The task is to determine the strain along [100] under uniaxial stress at which the volume per atom of TaNO (P2_1/c) reaches 11.025 Å³, within 0.010 Å³. This is addressed by calculations with PBE in VASP 6.6.1. Only the following settings can be evaluated: 0, +1, +2 and +3 %.

The search begins at 0 %, which gives 10.892 Å³. With the result too low, the next setting is chosen on the side indicated by physics: stretching a crystal usually gives it more volume. The run at +1 % returns 10.944 Å³. A linear estimate from the last two runs places the target near +2.6 %. The run is therefore made at +3 %, the closest available setting, and gives 11.052 Å³. Since the target is bracketed by the runs at +1 % and +3 %, an intermediate setting of +2 % is chosen. The result is 10.997 Å³. The target of 11.025 Å³ lies between the results for the neighbouring settings +2 % and +3 %, but neither result is within the tolerance. The closest is +3 %, with 11.052 Å³. A straight line between the two results reaches the target at about +2.5 %.